# Band gap of Al2SeS (single layer) as a function of biaxial strain in its plane

This section finds the biaxial strain in its plane giving Al2SeS (single layer) a band gap of 2.10 eV, within 0.01 eV, using PBE+D3 calculations in VASP. The data set contains runs at -1.5, -0.75, 0, +0.75 and +1.5 % and at no other settings.

A first calculation at 0 % gives 2.04 eV.

The result is too low. A second point at −0.75 % is needed to establish the direction. It gives 2.08 eV.

The previous step was too small. Going further, to −1.5 %, gives 2.10 eV.

That lies within the tolerance, so no further runs are made.